Reaching a target elastic constant C11 in TiAl (P4/mmm) by adjusting the pressure

At what pressure does the elastic constant C11 of TiAl (P4/mmm) come to 182.56 GPa, within 2.00 GPa? Calculations with PET-OMAD-S in UPET answer this. The available settings are limited to 0, 2, 4, 6 and 8 GPa.

The first calculation is done at 0 GPa. It comes out at 171.31 GPa. The first run already used a setting at one end of the range, and its result came out too low. That leaves only the settings on one side, so the next run uses 2 GPa, which gives 181.99 GPa. The result is close enough to the target, so we are done after two runs.